Finding the strain along [0001] under uniaxial stress that gives Al3AsP2 (P3m1) a target volume per atom

For Al3AsP2 (P3m1), we look for the strain along [0001] under uniaxial stress at which the volume per atom comes to 21.735 Å³ within 0.010 Å³. All runs use SevenNet-0 and are done in SevenNet 0.13.0. Runs can be done at -1.5, -0.75, 0, +0.75 and +1.5 %, but not at any setting in between or beyond.

We start at -0.75 % and get 21.565 Å³.

So far the value is too low. Since stretching a crystal usually gives it more volume, the next setting to try is +0.75 %, which gives 21.709 Å³.

The change helped, just not enough, so we push on to +1.5 %. The result there is 21.782 Å³.

No setting hits the target. The target of 21.735 Å³ lies between the results for +0.75 % and +1.5 %, which are neighbouring settings, but neither is close enough. The nearest is +0.75 % with 21.709 Å³. A straight line between the two results reaches the target at about +1.02 %.

The following table gathers the runs above, listed in the sequence in which they were performed.

```
strain (%)  volume per atom (Å³)
-0.75                     21.565
0.75                      21.709
1.5                       21.782
```